### Search over pressure for a given volume per atom of HfO2 (Pca2_1)

The question addressed here is at which pressure the volume per atom of HfO2 (Pca2_1) comes to 11.23 Å³, allowing a deviation of 0.03 Å³. Calculations with PBE, run in the unnamed code, are used to answer it. Calculations in this data set can be run only at -2, -1, 0, 0.3, 1.5, 3, 5 and 60 GPa, and no intermediate settings are available.

At 0 GPa, the starting point, the calculation yields 11.40 Å³.
The value so far was too high, and since pressure lowers the volume per atom, the search moved to 3 GPa, which gave 11.24 Å³.
With this the search was complete, since the result is within the tolerance.